Our question: among 12 crystals of space group I-42m, which one has an effective hole mass of 0.46 mₑ, to within 0.07 mₑ? Each candidate is calculated separately with PBEsol in VASP. Here is the band gap for each candidate, as found in earlier calculations.

```
candidate    band gap (eV)
Na4MgZn3As4          0.482
LiMg2GaS4            3.164
Mg2AlCuTe4           1.431
CaLi2GeO4            4.215
BeCd3O4              0.328
K6ZnCdH10            3.434
NaAlHg2S4            0.949
MgZn2CdO4            0.796
BaTiAl2O6            1.461
CaZr2PbO6            3.279
AlCd2AuTe4           0.392
ZnBeSi2As4           0.411
```

Earlier results for crystals of space group I-42m show that those with a larger band gap mostly have a larger effective hole mass. We can use this to guide our choice.

To begin, we take Na4MgZn3As4, which gives 0.14 mₑ.

We are below the target, so we go to NaAlHg2S4, whose band gap of 0.949 eV is larger. This gives 0.62 mₑ.

From a linear estimate through the last two points, the target lay near a band gap of 0.793 eV. The nearest candidate left was MgZn2CdO4, with 0.796 eV. Its result was 0.51 mₑ.

The search ends with MgZn2CdO4, at 0.51 mₑ. That meets the target, and it needed three runs.